**A wanted elastic constant C13 sought among crystals that contain mercury**

Calculations with PET-MAD-S 1.6 in UPET 0.3.1 are made for one candidate at a time, to find which of 11 crystals that contain mercury has an elastic constant C13 of 44.4 GPa within 1.0 GPa. Earlier calculations give the following values of the volume per atom for the candidates.

```
candidate,structure,volume per atom (Å³)
CdHg2Se3,P3m1,29.47
GaHgTe2,I4/mcm,28.64
CdHg2S3,P3m1,25.88
CdHgS2,P4/mmm,20.68
Cu2HgSnSe4,I-4,24.74
MgZn3HgS5,R3m,21.41
Cd6Hg2Te6SeS,R3m,33.18
CdHg2Te3,P3m1,35.41
TiCu2HgTe4,I-42m,29.03
Cd2HgS3,P3m1,25.64
BeHgS2,P-4m2,19.51
```

For crystals that contain mercury, a larger volume per atom has mostly been found together with a lower elastic constant C13. The next candidate is chosen on this basis. For CdHgS2, taken first, the elastic constant C13 is found to be 58.0 GPa. As the value is too high, CdHg2S3 is calculated next, its volume per atom being larger at 25.88 Å³. The result is 42.5 GPa. Linear estimation from the last two results gives a volume per atom of about 25.24 Å³. The nearest remaining candidate, Cd2HgS3 (25.64 Å³), is calculated and gives 43.8 GPa. With this result, the search is concluded. This crystal meets the target.